We go through 11 films with (010) faces that contain silicon one at a time, computing the work function with PBE in GPAW, until one lands within 0.03 eV of 3.83 eV.

Earlier calculations give the mean nearest-neighbour distance for each candidate, listed in the table below.

| candidate | crystal structure | film | mean nearest-neighbour distance (Å) |
|---|---|---|---|
| HfPdSi(010) | Pnma | 7.8 Å | 2.54 |
| PdPtSi2(010) | Pmc2_1 | 12.2 Å | 2.42 |
| ZrTiSi2(010) | Pmc2_1 | 5.2 Å | 2.53 |
| W3Si5Ge(010) | Fmm2 | 20.7 Å | 2.58 |
| Nb3W3Si8Ge4(010) | – | 12 Å, Ge at the surface | 2.62 |
| HfTiSi4(010) | Amm2 | 3.6 Å | 2.44 |
| TiWSi2(010) | P-6m2 | 7.4 Å | 2.54 |
| TiTaSi2(010) | Immm | 6.8 Å | 2.59 |
| CoNiSiGe(010) | Pmn2_1 | 10.7 Å | 2.32 |
| ZrHfSi2(010) | P2_1/m | 3.8 Å | 2.58 |
| TiVSi4(010) | P2_1/m | 7.1 Å | 2.45 |

The choice follows a trend from earlier results: in films with (010) faces that contain silicon, the mean nearest-neighbour distance and work function mostly move in opposite directions, so a larger mean nearest-neighbour distance points to a smaller work function.

The calculation for PdPtSi2(010), our first pick, gives 4.74 eV. The result lies above the target. Next is TiTaSi2(010), whose mean nearest-neighbour distance is larger (2.59 Å), and it yields 3.84 eV. That matches 3.83 eV, and the search ends with this crystal after two runs.